### Density of states near the Fermi level of Co3Ge2S2 (R-3m) as a function of strain along [0001] under uniaxial stress

At which strain along [0001] under uniaxial stress does Co3Ge2S2 (R-3m) attain a density of states near the Fermi level of 0.618 states/eV per atom, to within 0.006 states/eV per atom? This was determined from PBEsol calculations performed with GPAW. Calculations are available only at the following settings: -2.4, -1.2, 0 and +2.4 %.

We began at 0 %, which yields 0.629 states/eV per atom. As the result lies above the target and a single run does not indicate which way to proceed, we tried -1.2 %, which gives 0.601 states/eV per atom. Although the target of 0.618 states/eV per atom is bracketed by the results at the adjacent settings -1.2 % and 0 %, neither result lies within the tolerance. Of the two, 0 % comes closest, giving 0.629 states/eV per atom. Interpolating linearly between them places the target near -0.5 %.